Sought is the biaxial strain in the (001) plane at which Ba3Zr2S7 (I4/mmm) has a volume per atom of 26.290 Å³ (within 0.050 Å³). Calculations with PET-MAD-S 1.6 in UPET are used for this. Only the settings -2.4, -1.6, -0.8 and 0 % can be used for the runs.

The first run is made at 0 %, and 26.901 Å³ is obtained. It is known that stretching a crystal usually gives it more volume. With the current value too high, the search was therefore moved to −1.6 %, which gave 26.267 Å³. This result is accepted, as it falls within the tolerance of the target. The search required two runs.